Which of 16 crystals that contain germanium has a volume per atom of 37.9 Å³, within 0.8 Å³? I calculate the volume per atom one candidate at a time with r2SCAN+rVV10 in the unnamed plane-wave code. The table shows the mean atomic mass, which is known for all candidates.

| candidate | structure | mean atomic mass (u) |
|---|---|---|
| Pd4SiGe | P-6m2 | 87.73 |
| Ga3InGeTe7 | P3m1 | 107.48 |
| Hf3Ge3N4O6 | Amm2 | 56.59 |
| GaNi9Ge2 | P-3m1 | 61.93 |
| La2GeI2 | C2/m | 120.85 |
| TaInGe2O6 | P4/mmm | 53.70 |
| NiGe | Pnma | 65.66 |
| ZrCo6Ge6 | P6/mmm | 67.74 |
| Ge3PbSe4 | Pm | 92.62 |
| Si5Ge | P3m1 | 35.51 |
| Y2Ge2Te5 | P-3m1 | 106.79 |
| Ge2CO6 | C222 | 28.14 |
| Ni2SiGe | P2_1 | 54.53 |
| InGe | zinc blende | 93.72 |
| SrGeO3 | R32 | 41.65 |
| CdGeSe2 | P-6m2 | 85.75 |

Within crystals that contain germanium, earlier results link a higher mean atomic mass to a larger volume per atom in most cases. I let this steer the search.

My first run is for TaInGe2O6. The volume per atom is 13.1 Å³.

Since the value falls short, I move to a higher mean atomic mass and choose La2GeI2 (120.85 u). The result is 37.5 Å³.

This is the crystal I was looking for, so the search ends here.